### Search over strain along [100] under uniaxial stress for a given density of SrInGe (Pnma)

This search varies the strain along [100] under uniaxial stress for SrInGe (Pnma). The target density is 5.782 g/cm³, within 0.005 g/cm³. Each run is a calculation with PBEsol in GPAW. The available settings are 0, +1, +2 and +3 %. No other setting can be run.

First run at +2 %. Result: 5.747 g/cm³.

The value is too low. We know that stretching a crystal usually lowers its density. So we move to +1 %. The result is 5.782 g/cm³. This lies within the tolerance. The search is complete after two runs.